### Finding the share of Y replaced by In that gives Y3AlO6 (R3) a chosen density

At what share of Y replaced by In does the density of Y3AlO6 (R3) reach 6.133 g/cm³, to within 0.080 g/cm³? We answer this with calculations using PBEsol in VASP. Only the settings 0, 33.3, 66.7 and 100 % are open to calculation, and no values in between can be tried.

We begin at 33.3 % and obtain 5.779 g/cm³. Too low, then. One point says nothing about direction, so we add a run at 100 % and obtain 6.710 g/cm³. Drawing a straight line through the last two results, we expect the target at roughly 59 %. We run at 66.7 %, the closest available setting, and obtain 6.110 g/cm³. This result lies within the tolerance, which completes the search.